## Finding the pressure that gives MgSnTeSe (P-6m2) a target lattice parameter a

Using r2SCAN+rVV10 as run in VASP, calculations are performed for MgSnTeSe (P-6m2) at several values of the pressure until its lattice parameter a lies within 0.003 Å of 4.421 Å. The calculations are possible at the settings 0, 0.5, 1 and 1.5 GPa and at no others.

The first calculation, at 0.5 GPa, gives 4.460 Å. Pressure usually shortens the lattice parameters, as is known from physics. With the current value too high, this fixes the side on which the next setting lies, and 1 GPa was therefore run. Its result was 4.441 Å. A straight line through the last two results reaches the target at about 1.53 GPa. The nearest available setting is 1.5 GPa, which gives 4.421 Å. This is within the tolerance, and the search ends here after three runs.

The following table gathers the runs described above and gives them in the order in which they were done.

```
pressure (GPa)  a (Å)
0.5             4.460
1               4.441
1.5             4.421
```